ZnBeS2 (P3m1): locating a target band gap as a function of strain along [0001] under uniaxial stress

The strain along [0001] under uniaxial stress at which the band gap of ZnBeS2 (P3m1) reaches 2.710 eV, within 0.009 eV, is determined from LDA (VWN) calculations performed with FLEUR MaX-R8.1. The geometries used here were obtained from an earlier relaxation with PBEsol. Runs could be performed at 0, +1, +2 and +3 % only.

A value of 2.889 eV results from the initial calculation at 0 %. The value from the first run at an extreme setting was found to be too high, which left settings on one side only. +2 % was taken next and gave 2.782 eV.

Linear estimation based on the last two runs gives a setting of about +3.3 %. The run at +3 %, the closest available, results in 2.715 eV. With this value, the target of 2.710 eV is reached within the tolerance after three runs, and the search was stopped.